To find the thickness of a hydrogen-capped film with (110) faces at which SiC (zinc blende) has an electron affinity of 2.69 eV (within 0.03 eV), I ran a series of PBEsol calculations with Quantum ESPRESSO. The choice is restricted to 4.6, 6.2, 7.7 and 9.2 Å, since those are the only settings at which runs can be made.

At 6.2 Å, the first result is 2.82 eV. That is too high, and since a single run does not show which way to go, a second run was made at 4.6 Å, giving 2.68 eV. That falls within the tolerance, so no further runs are needed.